This search goes through 12 crystals that contain lithium looking for a minimum direct gap of 3.9 eV, within 0.2 eV. We run PBEsol in GPAW 26.7.0 on one candidate at a time. The crystal structures were relaxed beforehand with r2SCAN.

The table gives the known mean atomic mass of each candidate.

```
candidate     structure  mean atomic mass (u)
LiTa2AgS6            R3                 66.91
LiHf2AlO6          Pmm2                 48.69
Li2GeO3          Cmc2_1                 22.42
Li2ZnSiS4        Pmn2_1                 29.45
LiInSe2          I4/mcm                 69.93
Li2CdSnS4        Pmn2_1                 46.66
LiMgP      half-Heusler                 20.74
LiSi2N3          Cmc2_1                 17.52
LiMgAs     half-Heusler                 35.39
LiGeBO4             I-4                 22.05
Li2Te      antifluorite                 47.16
Li2BeSnS4           I-4                 33.73
```

We lean on earlier results for crystals that contain lithium, in which a higher mean atomic mass mostly goes together with a smaller minimum direct gap.

The first candidate is Li2BeSnS4, and it gives 2.5 eV. The value is too low, so we went for LiSi2N3, which has a lower mean atomic mass of 17.52 u. It gives 5.6 eV. The straight line through the last two results reaches the target at a mean atomic mass of about 26.41 u, so Li2ZnSiS4, with 29.45 u, is next. It comes out at 2.8 eV. Going by a linear estimate from the last two results, the target lies at a mean atomic mass of about 24.76 u. The best match left is Li2GeO3 at 22.42 u, giving 3.9 eV. So this is the crystal we were looking for, and the search ends after four runs.